Which of 12 crystals of space group P3m1 has an elastic constant C11 of 125.94 GPa, within 10.00 GPa? We calculated the elastic constant C11 with PBE in VASP, one candidate at a time. As a starting point, the table below lists the mean nearest-neighbour distance of each candidate as obtained in earlier calculations.

| candidate | mean nearest-neighbour distance (Å) |
|---|---|
| AlBPN | 1.78 |
| Al4SbAs2P | 2.48 |
| Mg3Zn2CdSe6 | 2.55 |
| MnHgS2 | 2.46 |
| ZnCd3Te4 | 2.79 |
| YGaN2 | 2.04 |
| SiGeSn2 | 2.61 |
| Si5SnC6 | 1.90 |
| Sc2AlInN4 | 2.04 |
| In2SbAs | 2.73 |
| MnZnSO | 2.11 |
| Ga3As2N | 2.23 |

Earlier results for crystals of space group P3m1 show that those with a larger mean nearest-neighbour distance mostly have a lower elastic constant C11. This trend was used to guide the choice among the candidates.

The calculation for SiGeSn2, taken first, gives 68.60 GPa. As the result falls short of the target, we turned to a crystal with a smaller mean nearest-neighbour distance, namely MnHgS2 (2.46 Å), which yields 75.59 GPa. The value lies below the target. The next candidate, Ga3As2N, has a smaller mean nearest-neighbour distance of 2.23 Å and gives 112.37 GPa. Linear estimation from the two most recent results points to a mean nearest-neighbour distance of about 2.15 Å. Among the remaining crystals, MnZnSO, with 2.11 Å, is closest and gave 131.52 GPa. This crystal thus satisfies the target of 125.94 GPa within the tolerance and is the one sought.